The target is a minimum direct gap of 4.638 eV, with a tolerance of 0.200 eV, among 14 crystals of space group C2/m that contain oxygen. Each candidate is calculated separately with G0W0@PBE in VASP 6.6.1. All geometries come from an earlier relaxation with PBE. The following list gives the mean atomic mass of each candidate, known in advance.

```
candidate,mean atomic mass (u)
ZrHfTi2O8,41.1
Si3SnO8,27.6
Ba2TaBiO6,76.1
In2Si2O7,36.2
Si3GeO8,23.7
Ti3SiO8,25.0
Mg3ZnO4,25.3
Ba2LaNbO6,60.2
Hf3SiO8,57.6
ZrSiSn2O8,40.4
MgZnO2,30.4
Sc2Si2O7,23.5
Y2Si2O7,31.5
InCu7O4,52.0
```

Earlier results for crystals of space group C2/m that contain oxygen show that those with a higher mean atomic mass mostly have a smaller minimum direct gap. That guides the choice of the next candidate.

I started with Si3GeO8 and got a minimum direct gap of 6.151 eV.

To bring the value down, the next candidate has a higher mean atomic mass: In2Si2O7 (36.2 u). The result is 4.670 eV.

That matches the target within the tolerance, so the search stops with this crystal.